**Finding the biaxial strain in the (111) plane at which BP (zinc blende) reaches a target minimum direct gap**

Task: find the biaxial strain in the (111) plane that gave BP (zinc blende) a minimum direct gap of 2.7 eV, to within 0.1 eV. The calculations were done with PBE+D3(BJ) in SIESTA. The available settings were -4.5, -3, -1.5 and 0 %, and no calculations were made between or beyond them.

A first run was made at 0 %. It gave 3.4 eV. With the first run at the end of the available range and its result too high, every remaining candidate lay on one side. We took -3 % next and obtained 2.9 eV. From the last two runs, a linear estimate put the target at about -4.2 %. The nearest setting we could use was -4.5 %. It gave 2.6 eV. This was within the tolerance of the target, and the search ended after three runs.